**Se2S (C2): biaxial strain in the (001) plane required for a target mean nearest-neighbour distance**

At what biaxial strain in the (001) plane does the mean nearest-neighbour distance of Se2S (C2) come to 2.2743 Å, within 0.0006 Å? This is settled by calculations with PBE+D3(BJ) in Quantum ESPRESSO 7.5. Runs could be performed at -3, -2, -1 and 0 % and at no other settings.

The search starts at 0 %, which gives 2.2708 Å. The value from the first run, made at an extreme setting, lies below the target. With the search thus confined to one side, -1 % follows and gives 2.2746 Å. This lies within the tolerance, and the search ends after two runs. By interpolation between the runs, the setting for exactly 2.2743 Å is about -0.92 %.